# Adjustment of strain along [1-100] under uniaxial stress to obtain a given Fermi velocity in TiS2 (CdI2 type)

For TiS2 (CdI2 type), the strain along [1-100] under uniaxial stress is sought at which the Fermi velocity equals 3.781 ×10⁵ m/s, with a tolerance of 0.030 ×10⁵ m/s. The values are obtained from calculations with AM05 in Elk. Prior to these calculations, the structures were relaxed with PBE+D3(BJ). Calculations can be performed only at the following settings: -2.4, -1.2, 0, +1.2 and +2.4 %.

The starting point is -1.2 %, which gives 3.600 ×10⁵ m/s. The result lies below the target. Since one run alone does not show which way to go, a further calculation follows at 0 %. It yields 3.464 ×10⁵ m/s. Drawing a straight line through the two most recent runs gives an estimate of about -2.8 %. Of the available settings, -2.4 % lies nearest, and the run there gives 3.761 ×10⁵ m/s. This value lies within the tolerance, and the search concludes.